Calculations with PBEsol, run in VASP, can tell us at which share of S replaced by Te the volume per atom of Cd6SeS5 (Cm) comes to 33.13 Å³, within a tolerance of 0.40 Å³. Only the following settings can be computed: 0, 20, 60, 80 and 100 %.

A first calculation at 80 % yields 31.46 Å³. The value is below the target, but from one run we cannot yet tell which way the setting should change. A second run at 60 % gives 29.81 Å³.

Since the last change made things worse, the next run goes the other way, to 100 %. The result is 33.19 Å³. This result is within the tolerance, which brings the search to an end.